**Matching a required band gap within a set of crystals of space group Cc**

The task: among 10 crystals of space group Cc, find one with a band gap of 0.742 eV, give or take 0.090 eV. Each candidate is calculated separately with r2SCAN, using GPAW 26.7.0.

We already know the mean atomic mass of every candidate, as listed below.

```
candidate  mean atomic mass (u)
Na4PbO3                   43.39
AlIn2P3                   58.26
GaInS3                    56.14
AlIn3As4                  83.89
Na4GeO3                   26.57
Mg2GeSnO6                 33.59
Cu2SiSe3                  65.35
SnO2                      50.24
TiGeN2O                   32.90
Na4SnO3                   32.33
```

For crystals of space group Cc, earlier results show the mean atomic mass and the band gap mostly moving in opposite directions, so a higher mean atomic mass suggests a smaller band gap. That guides our choice.

As a first try we take Na4GeO3. The calculated band gap is 2.266 eV. Too high a result points to a higher mean atomic mass, and AlIn2P3, at 58.26 u, is calculated next, yielding 1.883 eV. Since the result exceeds the target, the next candidate has a higher mean atomic mass. This is AlIn3As4 (83.89 u), which gives 0.610 eV. Since the result is too low, Cu2SiSe3 comes next. Its mean atomic mass of 65.35 u is lower. The calculation gives 0.681 eV. That matches the target of 0.742 eV, so the search ends with this crystal.